Let us ask at what biaxial strain in the (001) plane the density of Mg2SiSnN4 (C2) equals 4.19 g/cm³, allowing a tolerance of 0.01 g/cm³. The answer comes from calculations with r2SCAN, made in VASP. We are restricted to the settings 0, +1.2, +2.4 and +3.6 %, since these are the only ones for which calculations can be run.

The search starts at 0 %, where the calculation gives 4.30 g/cm³.

The value so far is too high. Since stretching a crystal usually lowers its density, the next setting lies on the side that corrects this, and it is +1.2 %. It gives 4.24 g/cm³.

Drawing a straight line through the last two results, we expect the target at about +2.2 %. The closest setting we can use is +2.4 %. It gives 4.18 g/cm³.

With this result inside the tolerance, the search is complete. It took three runs.